Choosing the thickness of a film with (001) faces that gives Li2O (Pnma) its target mean nearest-neighbour distance

Find the thickness of a film with (001) faces that brings the mean nearest-neighbour distance of Li2O (Pnma) to 1.9576 Å within 0.0010 Å. Calculations use rigid-ion Morse in LAMMPS 22 Jul 2025. We may carry out runs at 5.8, 8.7, 11.7 and 14.6 Å and at no intermediate or additional settings.

A first calculation at 14.6 Å yields 1.9606 Å. The first run, at the outermost setting, gave a value that is too high. With that, the search can only move in one direction. Next comes 11.7 Å, with a result of 1.9571 Å. This falls within the tolerance, which ends the search.